The question is which of 9 crystals of three elements has a maximum zone-centre phonon frequency without LO shift of 219.8 cm⁻¹, within 10.0 cm⁻¹. The maximum zone-centre phonon frequency without LO shift is calculated for one candidate at a time with PBE in VASP 6.6.1.

The following table gives, for each candidate, the volume per atom taken from earlier calculations.

```
candidate,structure,volume per atom (Å³)
YSc4N5,I4/m,12.2
TiPdPt2,P4mm,15.5
CaMgGe,half-Heusler,26.1
Zn2CoAg,P4/mmm,14.0
TaWMo2,P2/m,16.4
ZnIn2O4,spinel,13.3
Li2AlPd,F-43m,14.2
Al3SbAs2,Imm2,25.6
CoSO4,Cmcm,11.6
```

Among crystals of three elements, earlier results indicate that a larger volume per atom mostly goes with a lower maximum zone-centre phonon frequency without LO shift. The search uses this as a guide.

For YSc4N5, the first candidate, the result is 553.7 cm⁻¹.

This is above the target, so a crystal with a larger volume per atom is taken next. The choice is TaWMo2, whose volume per atom is 16.4 Å³, and it gives 233.6 cm⁻¹.

To bring the result down, a candidate with a larger volume per atom is needed. The next calculation is for Al3SbAs2, with a volume per atom of 25.6 Å³, and gives 341.3 cm⁻¹.

The result for Al3SbAs2 departs from the expected trend and lies further from the target. This indicates that the volume per atom alone does not govern the outcome. The search proceeds nonetheless. As the value is too high, a candidate with a larger volume per atom is selected, namely CaMgGe, with 26.1 Å³. Its result is 217.9 cm⁻¹.

The result matches the target of 219.8 cm⁻¹ within the tolerance, so this crystal is the one sought, found after four runs.